In this example, runs with PBE in CP2K are made at different settings of biaxial strain in the (001) plane until the density of PbSe (rock salt) lies within 0.020 g/cm³ of 7.891 g/cm³. The admissible settings are -1.6, -0.8, 0, +0.8 and +1.6 %, and no values between them are computed.

The search starts at +1.6 %. The result there is 7.601 g/cm³. The current value is too low, and stretching a crystal usually lowers its density. Accordingly, 0 % is chosen next. It gives 7.821 g/cm³.

The last two results, joined by a straight line, meet the target at about −0.51 %. At −0.8 %, the available setting closest to this, the result is 7.934 g/cm³. The search ends without a match. Between the neighbouring settings −0.8 % and 0 % the result passes the target of 7.891 g/cm³, yet both results lie outside the tolerance. −0.8 % comes closest, at 7.934 g/cm³. Linear interpolation puts the target at about −0.50 %.